Candidates from mercury-doped crystals for a required change in volume per atom

Candidates: 9 mercury-doped crystals. Wanted: a change in volume per atom of 0.488 %, allowing 0.100 %. Each is calculated in turn with PBE in Quantum ESPRESSO. Earlier calculations already give the distance to the site's neighbours of every candidate. Listed below.

| candidate | crystal structure | defect | mean distance to neighbours (Å) |
|---|---|---|---|
| LaIn5Ir | P4/mmm | Hg-doped, cell of 28 atoms | 3.34 |
| ScGaO3 | R3c | Hg-doped, cell of 40 atoms | 2.33 |
| Al5Ga2InN8 | P-42m | Hg-doped, cell of 32 atoms | 2.22 |
| ZnCdTe2 | P-4m2 | Hg-doped, cell of 32 atoms | 2.86 |
| ZnCd2S3 | P3m1 | Hg-doped, cell of 24 atoms | 2.57 |
| AlGaIn2O6 | R3 | Hg-doped, cell of 40 atoms | 2.29 |
| YAgO2 | P6_3/mmc | Hg-doped, +1.2% biaxial strain in the (0001) plane, cell of 32 atoms | 2.27 |
| GaInAsN | R3m | Hg-doped, cell of 28 atoms | 2.46 |
| Li2AlPd | F-43m | Hg-doped, cell of 32 atoms | 2.74 |

Guide for the search: among mercury-doped crystals, the distance to the site's neighbours and the change in volume per atom have mostly moved in opposite directions in earlier results, a larger distance to the site's neighbours going with a smaller change in volume per atom.

Run 1: Hg-doped LaIn5Ir, with a change in volume per atom of -0.184 %.

That is below the target. Moved to a smaller distance to the site's neighbours with Hg-doped ZnCdTe2, at 2.86 Å. Result: 0.161 %.

Linear estimate from the last two results: target near a distance to the site's neighbours of 2.41 Å. Closest remaining candidate is Hg-doped GaInAsN (2.46 Å). Result: 0.216 %.

The value is too low, so the next pick has a smaller distance to the site's neighbours. Hg-doped ScGaO3, with 2.33 Å, gives 3.767 %.

No crystal found. From what has been calculated, and from the rule the search followed, a suitable crystal ought to have a distance to the site's neighbours somewhere between 2.33 Å and 2.46 Å. None of the candidates not yet tried sits in that interval. The nearest value obtained was that of Hg-doped GaInAsN, 0.216 %.